Finding the biaxial strain in the (111) plane that gives NiSi2 (fluorite) a desired strain normal to the plane

Calculations with PBE in VASP 6.6.1 are used to determine the biaxial strain in the (111) plane at which NiSi2 (fluorite) reaches a strain normal to the plane of 1.75 %, allowing a deviation of 0.20 %. Calculations are available only at -2, -1, +1 and +2 %, so the answer can be given only in terms of these settings.

The first run, at -1 %, gives 0.91 %. The present value is too low. Given that a crystal that is stretched in a plane usually gets thinner across it, the appropriate step is towards -2 %, and the run at that setting returned 1.76 %.

With this value inside the tolerance, the search is complete, having taken two runs in total. Between the runs already made, the value of exactly 1.75 % would be reached at roughly -1.99 %, according to an interpolation.